Target: a lattice parameter a of 7.61 Å for InP3 (R-3m), within 0.01 Å. Setting: share of P replaced by As. Method: PBE in VASP 6.6.1. Calculations are available only at 0, 4.17, 8.33 and 16.67 %.

The first run, at 4.17 %, gives 7.54 Å. The result is too low. To find the direction, we run at 16.67 % and obtain 7.61 Å. The target is reached within the tolerance. In total, two runs were made.